This entry determines, by PBEsol calculations in the unnamed code, the biaxial strain in the (001) plane at which Si7Ge3 (Imm2) attains a strain normal to the plane of -1.1 % within 0.1 %. I can only run calculations at the following settings: -1.6, -0.8, +0.8 and +1.6 %.

A first calculation at +0.8 % yields -0.6 %. With the value too high at this point, I use the fact that a crystal that is stretched in a plane usually gets thinner across it. Accordingly I run +1.6 % next, which gives -1.3 %. Since the settings +0.8 % and +1.6 % are adjacent and bracket -1.1 % without either coming within the tolerance, no setting satisfies the target. I take +1.6 %, with -1.3 %, as the closest result. Linear interpolation between the two suggests about +1.37 %.